Here the question was which of 12 crystals that contain nitrogen reaches a minimum direct gap of 1.2 eV, to within 0.2 eV. The candidates were done one after another with WC in FLEUR MaX-R8.1. The structures were not relaxed with the same method. That step had been done with PBEsol beforehand.

For each candidate, the mean atomic mass is already known, as listed below.

```
candidate	structure	mean atomic mass (u)
BN	zinc blende	12.41
YScInN3	Imm2	48.45
YScN2	P3m1	40.47
AlN	rock salt	20.49
Ge5SnN8	R-3m	42.42
GaN	rock salt	41.87
Sc4InN5	R-3m	36.47
YScAl2N4	C2/m	30.48
Al2GaInN4	P-42m	36.82
AlGaIn2N4	I-4	47.80
GaAl3N4	P-43m	25.84
Al2GaP2N	Imm2	33.27
```

The choice is guided by earlier results for crystals that contain nitrogen: in those, a higher mean atomic mass mostly came with a smaller minimum direct gap.

For the first run I took GaAl3N4, and the result is 3.3 eV. That is too high, so the next candidate should have a higher mean atomic mass: Sc4InN5, with a mean atomic mass of 36.47 u. It gives 1.3 eV. This is close enough to the target of 1.2 eV, so the search ends here, after two runs.